**Biaxial strain in the (001) plane and the mean nearest-neighbour distance of MgTiO3 (C2/m)**

Search log for MgTiO3 (C2/m): which biaxial strain in the (001) plane gives a mean nearest-neighbour distance of 1.9022 Å, with a tolerance of 0.0008 Å? Each point is a PBEsol calculation in VASP 6.6.1. Of all possible settings, only 0, +1.5, +3 and +4.5 % can be used in a run.

Run 1, at 0 %, comes out at 1.8959 Å. Current result is too low, and stretching a crystal usually moves its atoms apart. That points to +3 %, which comes out at 1.9068 Å. Drawing a straight line through the two latest results puts the target at about +1.7 %, so +1.5 % is used as the nearest available setting. Result: 1.9018 Å. The result at +1.5 %, 1.9018 Å, lies within the tolerance, so the search stops here after three runs.